### Determination of the strain along [110] under uniaxial stress giving a set mean nearest-neighbour distance for MgH2 (rutile)

The strain along [110] under uniaxial stress is sought at which the mean nearest-neighbour distance of MgH2 (rutile) comes to 1.9333 Å, within 0.0009 Å. The mean nearest-neighbour distance is calculated with PBEsol in VASP. Restriction: the setting is limited to -1, -0.5, 0, +0.5 and +1 %.

Starting at 0 %: 1.9245 Å.

The value so far is too low. Since stretching a crystal usually moves its atoms apart, the next setting is +1 %, on the side this indicates. It gives 1.9337 Å.

The target is 1.9333 Å, and this result is within the tolerance. Total: two runs.